We searched 11 crystals that contain magnesium for a crystal whose volume per atom equals 10.157 Å³ to within 0.800 Å³, calculating one candidate at a time with LDA in VASP 6.6.1. The mean atomic mass was already known for every candidate and is listed below.

| candidate | mean atomic mass (u) |
|---|---|
| MgZn4CdS6 (R3m) | 49.2 |
| Mg5CdTe3S3 (P3m1) | 59.4 |
| MgAl3GaCdO8 (R3m) | 29.7 |
| MgPbSe2 (P3m1) | 97.4 |
| MgZn3O4 (P-43m) | 35.6 |
| TmMg (CsCl type) | 96.6 |
| MgO (P6_3/mmc) | 20.2 |
| MgCdTe2 (P-4m2) | 98.0 |
| MgSiP2 (I-42d) | 28.6 |
| LaMg (CsCl type) | 81.6 |
| Mg4Bi2Se (P4/mmm) | 84.9 |

For crystals that contain magnesium, previous results indicated that a higher mean atomic mass was mostly accompanied by a larger volume per atom. This trend was used to choose the next candidate.

For MgPbSe2, the first crystal calculated, the result was 30.615 Å³. The result was too high, so a crystal with a lower mean atomic mass was chosen next: MgSiP2, with a mean atomic mass of 28.6 u. It gave 20.373 Å³. As the last result was too high, the search moved to a lower mean atomic mass and took MgO (20.2 u), giving 10.700 Å³. At 10.700 Å³, the value for MgO satisfied the target.